For ScAuCl4 (C2/m) we set out to find the pressure at which its band gap reaches 0.759 eV, within 0.020 eV, by calculation with PBE in CP2K. The geometries entering these calculations come from an earlier relaxation with PBE+D3(BJ). The calculations could only be carried out at 0, 1.5, 3 and 6 GPa, so the answer has to be read from these settings.

We began at 0 GPa and obtained 1.033 eV. Since the first result was too high and had come from a setting at the edge of the range, every remaining candidate lay on a single side of it. The search moved to 3 GPa, and this run gave 0.767 eV. That is close enough to the target of 0.759 eV, and no further runs were needed.